## Finding the biaxial strain in the (001) plane that gives Cd2SeS (P-4m2) a chosen mean nearest-neighbour distance

The question here is at which biaxial strain in the (001) plane the mean nearest-neighbour distance of Cd2SeS (P-4m2) reaches 2.575 Å, within 0.001 Å. I answered it with PBEsol calculations in VASP. The set of possible settings is 0, +1.5, +3 and +4.5 %, and no others can be run.

The first calculation is at +1.5 %. The result is 2.568 Å.
So far the result is too low. Since stretching a crystal usually moves its atoms apart, the next setting should be +4.5 %. The run with +4.5 % gives 2.583 Å.
I drew a straight line through the last two results. It meets the target at about +2.9 %. The nearest setting is +3 %, which gives 2.575 Å.
This is within the tolerance. The search is complete.